## Locating a wanted minimum direct gap among crystals of space group R-3m

Calculations with HSE06@PBE in GPAW 26.7.0 search 11 crystals of space group R-3m for a minimum direct gap of 1.76 eV, within 0.10 eV, one candidate at a time. A prior relaxation with PBEsol supplies the crystal structures for these calculations. Each candidate's mean atomic mass is known in advance, as the following table shows.

```
candidate	mean atomic mass (u)
LiAlO2	16.5
Sr2PI	83.3
LiInSe2	69.9
LiYS2	40.0
Ba2AsCl	96.3
Zn2Al3InO8	32.5
BaCdCl2F2	59.8
RbLuS2	81.1
LuTeF	107.2
Sr2BIN2	56.8
Ca2Ga2HgO6	46.9
```

The search draws on a trend among crystals of space group R-3m: in earlier results, those with a higher mean atomic mass mostly show a smaller minimum direct gap.

1. First in line is LiYS2, with a calculated minimum direct gap of 4.02 eV.
2. Since the value is too high, the search moves to LiInSe2, whose mean atomic mass is higher at 69.9 u. Its result is 1.79 eV.

This meets the target of 1.76 eV, so this crystal is the one sought.